This search concerns TaAs (I4_1md). We want its volume per atom to come to 16.753 Å³, within 0.090 Å³, by choosing the share of As replaced by P. Each setting is calculated with PET-OMat-S in UPET. Only a fixed set of settings is available. These are 0, 25, 50, 75 and 100 %.

At 25 %, the first run gives 17.187 Å³. Too high so far. A single run cannot show the direction. We therefore try 0 %, which gives 17.633 Å³. A straight line through the last two runs reaches the target at about 49 %. The nearest available setting is 50 %. It gives 16.746 Å³. This value is close enough to the target. No further runs are needed.

The table below lists all runs described above, in the order in which they were made.

<table>
<tr><th>share replaced (%)</th><th>volume per atom (Å³)</th></tr>
<tr><td>25</td><td>17.187</td></tr>
<tr><td>0</td><td>17.633</td></tr>
<tr><td>50</td><td>16.746</td></tr>
</table>